**Which of the crystals that contain carbon has the required density**

We look among 11 crystals that contain carbon for one with a density of 2.2 g/cm³, to within 0.1 g/cm³. Each candidate is calculated separately with GFN1-xTB in tblite 0.8.0.

The candidates and their known mean atomic mass are listed below.

\begin{tabular}{lrr}
\hline
candidate & structure & mean atomic mass (u) \\
\hline
LiC6 & P6/mmm & 11.3 \\
V6CN5 & P2/m & 32.3 \\
Si5GeC2 & Pmm2 & 29.6 \\
Si12Sn3C & P3m1 & 44.1 \\
Si4GeC5 & Imm2 & 24.5 \\
Si8GeSnC10 & R3m & 26.8 \\
TaSi4C5 & Cm & 35.3 \\
Si3Ge5Sn2C10 & C2 & 40.2 \\
Si6Ge2SnC5 & R3m & 35.2 \\
Si6SnC9 & P3m1 & 24.7 \\
Ge2C & Fd-3m & 52.4 \\
\hline
\end{tabular}

For crystals that contain carbon, previous results indicate that the density mostly rises with the mean atomic mass: a higher mean atomic mass tends to mean a higher density. The choice of candidate follows this trend.

The first candidate is Si8GeSnC10, and its density comes out at 3.8 g/cm³.

To bring the value down toward the target, we try a lower mean atomic mass. LiC6, at 11.3 u, gives 2.2 g/cm³.

This is close enough to the target, and the search among the candidates ends here after two runs.